At what biaxial strain in the (001) plane does the strain normal to the plane of GeSn (Cm) come to −0.6 %, within 0.1 %? To answer this, we carried out PET-OMat-S calculations with UPET. Runs could be performed only at -1, -0.5, +0.5 and +1 %.

Starting at −1 %, we obtain 1.5 %. Our value is too high. We know that a crystal that is stretched in a plane usually gets thinner across it, so the next setting to try is −0.5 %, and it yields 0.7 %. Fitting a straight line to the last two points gives an estimate of about +0.31 %. The next run is at the nearest available setting, +0.5 %, and gives −0.6 %. That result lies within the tolerance, so the search stops after three runs.